The task is to find which of 10 crystals that contain aluminium has a longitudinal speed of sound of 6.07 km/s, within 0.10 km/s. We calculate the longitudinal speed of sound one candidate at a time with MACE-MPA-0 in MACE 0.3.16.

We already know the mean nearest-neighbour distance of each candidate from earlier calculations, listed here.

```json
[
  {"candidate": "LaYAl2O6 (P4/mmm)", "mean nearest-neighbour distance (Å)": 2.036},
  {"candidate": "YAlAu (half-Heusler)", "mean nearest-neighbour distance (Å)": 2.879},
  {"candidate": "TiAl8CoNi4 (P2/m)", "mean nearest-neighbour distance (Å)": 2.450},
  {"candidate": "Al3Fe4 (I4/mmm)", "mean nearest-neighbour distance (Å)": 2.501},
  {"candidate": "Al2InSb3 (P3m1)", "mean nearest-neighbour distance (Å)": 2.708},
  {"candidate": "AlCuAg (P3m1)", "mean nearest-neighbour distance (Å)": 2.621},
  {"candidate": "ThAl3 (P6_3/mmc)", "mean nearest-neighbour distance (Å)": 2.851},
  {"candidate": "ZnAl4Ni (I422)", "mean nearest-neighbour distance (Å)": 2.544},
  {"candidate": "Al2In2AsP3 (Cmm2)", "mean nearest-neighbour distance (Å)": 2.454},
  {"candidate": "Y2Mn2AlSb (Amm2)", "mean nearest-neighbour distance (Å)": 2.790}
]
```

Within crystals that contain aluminium, a larger mean nearest-neighbour distance mostly means a lower longitudinal speed of sound, as earlier results show. This trend steers the selection.

The first candidate is LaYAl2O6, with a longitudinal speed of sound of 7.82 km/s. The result exceeds the target. We move to a larger mean nearest-neighbour distance and take TiAl8CoNi4 (2.450 Å), which yields 7.01 km/s. To bring the value down, we pick a crystal with a larger mean nearest-neighbour distance, AlCuAg at 2.621 Å. It gives 4.39 km/s. The linear estimate from the last two results points to a mean nearest-neighbour distance near 2.511 Å. We take Al3Fe4 (2.501 Å), the nearest of those left, and get 6.10 km/s. This crystal meets the target of 6.07 km/s, so the search ends after four runs.